### Finding the pressure that gives Cs2Ge2I3Br3 (Pmmm) a chosen minimum direct gap

This section determines the pressure that brings the minimum direct gap of Cs2Ge2I3Br3 (Pmmm) to 0.45 eV within 0.01 eV. The calculations use PBE in GPAW. We can run the calculation only at 0, 0.5, 1 and 1.5 GPa.

We begin at 1 GPa and obtain 0.37 eV. We are below the target but cannot yet tell which way to move, so we calculate at 0.5 GPa as well. This gives 0.46 eV. The result is close enough to the target of 0.45 eV, so no further run is needed.